Which isotropic strain puts the shortest interatomic distance of TiOs (CsCl type) at 2.61 Å, within 0.01 Å? Calculations with PBEsol in the unnamed plane-wave code settle it. Runs are only available at -1.7, -0.96, 0 and +3.49 %.

A first run at 0 % gives 2.65 Å. Stretching the lattice lengthens the bonds. With the current value too high, that points to −0.96 %, and the run there gives 2.63 Å. A straight line through the last two runs reaches the target at about −1.92 %. The nearest available setting is −1.7 %, which gives 2.61 Å. That is within the tolerance, so the search stops here.